At which biaxial strain in the (001) plane does the volume per atom of BaHg (CsCl type) come to 38.424 Å³? We accept results within 0.080 Å³. The calculations use PBE in GPAW. The runs are limited to -1, 0, +1 and +2 %.

At 0 %, the first run gives 37.343 Å³. The value so far is too low. We know that stretching a crystal usually gives it more volume. So the next run used +1 %. It gave 37.847 Å³. From the last two runs, a straight line puts the target near +2.1 %. We use +2 %, which is nearest. This gives 38.370 Å³. This is within the tolerance, and the search is finished.

Table of all runs, in the order they were carried out:

| strain (%) | volume per atom (Å³) |
|---|---|
| 0 | 37.343 |
| 1 | 37.847 |
| 2 | 38.370 |